We look for the pressure that brings the change in volume per atom of CaIrS2O (Cmcm) to -7.5 %, within 0.3 %, calculating each setting with PBE in CP2K. The settings available for the runs are 2.5, 5, 7.5 and 10 GPa, and no others.

First setting: 5 GPa. Result: -5.5 %. Too high so far. To learn which way to move, we add a run at 10 GPa, which gives -9.5 %. A straight line through the last two runs reaches the target at about 7.5 GPa. The nearest available setting is 7.5 GPa, which gives -7.6 %. This meets the target of -7.5 % within the tolerance. The search is complete.